Question: which biaxial strain in the (0001) plane gives Si2GeSn (P3m1) a strain normal to the plane of 1.1 %, to within 0.1 %? Runs with VASP at the PBE level settle it. We can run at -3, -1.5, +1.5 and +3 % and at no other setting.

The first run, at -1.5 %, gives 0.5 %.

So far the result is too low, and a crystal that is stretched in a plane usually gets thinner across it. The search therefore moves to -3 %, with 1.1 %.

The target, 1.1 %, is met within tolerance, and the search ends.